Finding a wanted maximum zone-centre phonon frequency without LO shift among crystals that contain scandium

Which of 13 crystals that contain scandium has a maximum zone-centre phonon frequency without LO shift of 106.9 cm⁻¹, within 20.0 cm⁻¹? I calculate the maximum zone-centre phonon frequency without LO shift with PET-OMAD-S in UPET, one candidate at a time.

For every candidate I already know the mean atomic mass, as the following table shows.

| candidate | structure | mean atomic mass (u) |
|---|---|---|
| ScV2GaO8 | P-1 | 29 |
| Sc4AlGaN6 | C2 | 30 |
| ScAl2InN4 | P2/m | 34 |
| Sc2TeS2 | Immm | 56 |
| MgScGe | P6_3/mmc | 47 |
| ScInN2 | P4/nmm | 47 |
| YScIn2N4 | P4/mmm | 52 |
| YSc3Al3N7 | R3m | 29 |
| ScGaCu2 | Heusler | 60 |
| ScInSn2 | Heusler | 99 |
| YScAl2N4 | P4/mmm | 30 |
| ScCuS2 | P3m1 | 43 |
| Sc3GaPb | Pm-3m | 82 |

For crystals that contain scandium, earlier results suggest that the maximum zone-centre phonon frequency without LO shift is mostly lower where the mean atomic mass is higher. I let this guide the search.

I begin the search with ScGaCu2 and obtain a maximum zone-centre phonon frequency without LO shift of 257.7 cm⁻¹.

The result lies above the target. Next I take Sc3GaPb, with a higher mean atomic mass of 82 u, and obtain 351.1 cm⁻¹.

The result for Sc3GaPb moved away from the target, against the rule of thumb, so the mean atomic mass is not all that counts. I carry on with the search. Since the value is too high, I choose a crystal with a higher mean atomic mass, namely ScInSn2 at 99 u. Its result is 102.1 cm⁻¹.

This crystal meets the requirement, so no further candidates need to be checked.